We seek the pressure at which Cu2O (Pn-3m) has a mean nearest-neighbour distance of 1.8150 Å, within 0.0030 Å. The answer comes from r2SCAN calculations in GPAW 26.7.0. The calculations can be done at 0, 4, 8, 12 and 16 GPa only.

We start at 0 GPa. The result is 1.8463 Å. The value so far is too high. It is known that pressure usually brings the atoms closer together. The next run therefore used 8 GPa and gave 1.8130 Å. The result lies within the tolerance. No further runs are needed.